# LuYSi2O7 (C2): minimum direct gap against strain along [001] under uniaxial stress

The task is to determine the strain along [001] under uniaxial stress that brings the minimum direct gap of LuYSi2O7 (C2) to 5.110 eV, allowing a deviation of 0.006 eV. Each run is a TPSS calculation in VASP 6.6.1. Consider only -1.6, -0.8, 0, +0.8 and +1.6 %, since runs at any other setting are not possible here.

A first calculation at −0.8 % gives 5.032 eV. The first value lies below the target. A second run at 0 % is needed to find the direction, and it yields 5.062 eV.

A linear estimate based on the last two runs gives about +1.28 %. At +1.6 %, the nearest available setting, the result is 5.112 eV. Since this agrees with the target 5.110 eV within the tolerance, the search stops here.